A search over share of Ga replaced by B for a chosen volume per atom of GaN (zinc blende)

For GaN (zinc blende), the question was at which share of Ga replaced by B its volume per atom would equal 9.9 Å³, to within 0.3 Å³. Runs with HSE06 in VASP were made to answer it. Runs were possible at 0, 25, 50, 75 and 100 % and at no intermediate or further settings.

A first run was made at 0 % and gave 11.4 Å³. At the outermost setting the value was too high. This left the settings on one side only, and of these 50 % was taken next. It gave 8.3 Å³. Drawing a straight line through the last two results placed the target near 24 %. The closest setting available was 25 %, and it gave 9.8 Å³. That value was close enough to 9.9 Å³, and no further runs were made. In total the search took three runs.